Tuning the Fermi velocity of SnTe (CsCl type) by pressure

At which pressure does the Fermi velocity of SnTe (CsCl type) equal 9.243 ×10⁵ m/s, within 0.100 ×10⁵ m/s? WC calculations in Quantum ESPRESSO 7.5 are used to answer this. Runs are available at 0, 2, 4 and 8 GPa and at no intermediate or further settings.

The run at 2 GPa is the first and gives 8.675 ×10⁵ m/s.

The first value is under the target. To find which way to go, 0 GPa is tried next, which gives 8.104 ×10⁵ m/s.

From the last two runs, a linear estimate gives roughly 4.0 GPa. The next run is therefore at 4 GPa, the nearest possible setting, and gives 9.186 ×10⁵ m/s.

The result is within the tolerance, which ends the search. In total, three runs were needed.